Objective: find the strain along [001] under uniaxial stress at which the minimum direct gap of Ba2TiSnO6 (P4/mmm) reaches 4.359 eV within 0.005 eV. Each run is an HSE06 calculation in VASP. Prior to these calculations, all structures were relaxed with r2SCAN. Runs are available only at the following settings: -1, 0, +1 and +2 %.

The first run is made at +1 % and gives 4.323 eV.

The value is too low, and the direction of change is not yet known. A second run at +2 % gives 4.258 eV.

The last two results, joined by a straight line, put the target near +0.4 %. The run is made at 0 %, the closest available setting, and gives 4.356 eV.

This value lies within the tolerance around the target of 4.359 eV, so the search stops here.